### ZnSO4 (F-43m): matching a target density by varying the pressure

The task was to set the pressure so that ZnSO4 (F-43m) had a density of 2.25 g/cm³, within 0.01 g/cm³. Calculations with PBE in Quantum ESPRESSO answered it. We could run the calculations at 0, 1.5, 3, 4.5 and 6 GPa and at no other settings.

A first run at 0 GPa came out at 2.21 g/cm³. So far the result was too low. It is known that pressure raises the density. That pointed to 3 GPa as the next setting. The run gave 2.29 g/cm³. A straight line through the last two runs reached the target at about 1.5 GPa. The nearest available setting was 1.5 GPa. It gave 2.25 g/cm³. This lay within the tolerance of the target, so we stopped.

The runs were as follows, in order.

| pressure (GPa) | density (g/cm³) |
|---|---|
| 0 | 2.21 |
| 3 | 2.29 |
| 1.5 | 2.25 |